**Search over biaxial strain in the (111) plane for a given density of InP (zinc blende)**

The aim of this series of runs is to find the biaxial strain in the (111) plane at which the density of InP (zinc blende) reaches 4.459 g/cm³, within 0.006 g/cm³. Each run is a GFN1-xTB calculation in tblite. The settings available for runs are -0.75, 0, +0.75 and +1.5 %, and each run uses exactly one of them.

A first calculation at 0 % returns 4.540 g/cm³. The value so far was too high, and since stretching a crystal usually lowers its density, the search moved to +0.75 %, which gave 4.500 g/cm³. Drawing a straight line through the two most recent results puts the target at about +1.52 %. The closest setting that can be used is +1.5 %, which gives 4.459 g/cm³. The result falls within the tolerance around the target 4.459 g/cm³, which ended the search after three runs.